A crystal with an effective electron mass of 0.59 mₑ within 0.04 mₑ is sought among 13 crystals of three elements. The calculations, performed one candidate at a time, employ rSCAN in GPAW 26.7.0. Prior to these calculations, all structures had been relaxed using r2SCAN.

The following table gives the minimum direct gap of the candidates, taken from previous calculations.

```
candidate	minimum direct gap (eV)
Ga5As3P2 (Imm2)	1.441
Ag3AsO3 (R3c)	2.354
YIn5N6 (P-3m1)	0.831
KSnAs (P6_3mc)	0.662
Ge3Sn3N8 (P-6)	1.170
Cs3AuSe (P6_3/mmc)	2.088
Al6As5P (Pm)	1.766
Ag3SI (R3)	1.386
Al2GeSe (I-42d)	1.706
Ca3WO6 (R-3)	3.756
PbZrO3 (P4mm)	3.023
Cs3AuTe (P6_3/mmc)	2.278
YGa5N6 (P-3m1)	1.302
```

Earlier results for crystals of three elements show that those with a larger minimum direct gap mostly also have a larger effective electron mass. This tendency guides the choice of candidates. For the first candidate, Ag3AsO3, the calculation yields 1.01 mₑ. This result is too high, so a crystal with a smaller minimum direct gap is chosen next: Ga5As3P2, with a minimum direct gap of 1.441 eV. It gives 0.08 mₑ. A straight line through the last two results places the target at a minimum direct gap of about 1.942 eV. Among the remaining candidates, Cs3AuSe (2.088 eV) comes closest and gives 0.59 mₑ. Its result meets the target of 0.59 mₑ, so this is the crystal that was looked for.